To find which of 10 crystals of space group P3m1 reaches a mean nearest-neighbour distance of 2.02 Å within 0.03 Å, candidates are calculated in turn with PBE in VASP 6.6.1. The table below gives the known mean atomic mass of every candidate.

<table>
<tr><th>candidate</th><th>mean atomic mass (u)</th></tr>
<tr><td>Al3Ga5N8</td><td>33.85</td></tr>
<tr><td>GaB2AsN2</td><td>32.38</td></tr>
<tr><td>CdHg2Te2S</td><td>133.47</td></tr>
<tr><td>Al2Ga4SbN5</td><td>43.72</td></tr>
<tr><td>In2CS</td><td>68.43</td></tr>
<tr><td>Co3Ni2Pd5</td><td>82.63</td></tr>
<tr><td>Ga2InBN4</td><td>40.14</td></tr>
<tr><td>Al2InAs3</td><td>65.59</td></tr>
<tr><td>ZrTiMoN3</td><td>46.18</td></tr>
<tr><td>GaInBN3</td><td>39.56</td></tr>
</table>

Earlier results for crystals of space group P3m1 show that those with a higher mean atomic mass mostly have a larger mean nearest-neighbour distance. This trend guides the choice of the next candidate.

The first calculation, for GaInBN3, yields a mean nearest-neighbour distance of 1.80 Å.

Since the last result is too low, Al2InAs3 is chosen next for its higher mean atomic mass of 65.59 u. The calculation gives 2.51 Å.

Joining the last two results with a straight line points to a mean atomic mass of about 47.63 u. Among those still untried, ZrTiMoN3 (46.18 u) is nearest, and its result is 2.17 Å.

A straight line through the last two results puts the target at a mean atomic mass of about 37.62 u. Of the crystals left, Ga2InBN4 comes nearest (40.14 u), and it gives 1.83 Å.

The value is below the target. The next candidate therefore has a higher mean atomic mass: Al2Ga4SbN5, at 43.72 u, gives 2.01 Å.

Its result matches the target of 2.02 Å within the tolerance, so the search stops after five runs with this crystal.